Target density in crystals of space group I-4m2: candidate search

The question is which of 13 crystals of space group I-4m2 reaches a density of 2.484 g/cm³ within 0.100 g/cm³. Calculations with PBE in VASP address one candidate at a time. The mean atomic mass of each candidate is already known:

```
candidate,mean atomic mass (u)
AlCdCl2,52.6
GaBiTe2Se,122.6
Ta2H5,52.4
Zr3S2,67.6
Zn2CdSe3,80.0
Zn2BeSe3,62.8
Ga5Sb3As2,86.4
InP,72.9
Si3Br,41.0
Al2BP3,26.3
Be,9.0
SrCl2,52.8
TiRuO4,35.5
```

The choice relies on earlier results for crystals of space group I-4m2: where the mean atomic mass is higher, the density is mostly higher. Starting with Zr3S2, the calculation gives 5.148 g/cm³. A candidate with a lower mean atomic mass should bring the value down. The next one is Al2BP3, whose mean atomic mass is 26.3 u, and it gives 2.476 g/cm³. This crystal matches the target of 2.484 g/cm³. The search ends after two runs.